Searching over biaxial strain in the (001) plane for a target volume per atom in LaS (rock salt)

At which biaxial strain in the (001) plane does the volume per atom of LaS (rock salt) come to 24.32 Å³, within 0.08 Å³? I answered this with PET-OMAD-S calculations in UPET. Runs can be done at -2, -1, 0, +1 and +2 % and at no other setting.

I began with a run at 0 % and got 24.70 Å³. At this point the result was too high. It is known that stretching a crystal usually gives it more volume, and that told me which side to search on. The next setting was −2 %, with a result of 23.81 Å³.

A linear estimate from the last two runs points to about −0.9 %. I used −1 %, the closest available setting, and it gave 24.30 Å³. Since this lies within the tolerance, no further runs were needed. The search took three runs in total.